This experiment determines, with PBE in CP2K 2026.2, the strain along [0001] under uniaxial stress at which NbN (NiAs type) has a Fermi velocity within 0.030 ×10⁵ m/s of 4.403 ×10⁵ m/s. The protocol allows calculations at 0, +1, +2 and +3 % and at no intermediate or further settings.

An initial run at 0 % returns 4.588 ×10⁵ m/s. The first run used an end setting of the range and its result was too high, so only settings on one side remain. The next is +2 %, which gives 4.183 ×10⁵ m/s. On a linear estimate the target lies at about +0.9 %. Of the settings available, +1 % is nearest. It gives 4.389 ×10⁵ m/s. The result agrees with the target of 4.403 ×10⁵ m/s to within the tolerance, so the search is complete after three runs.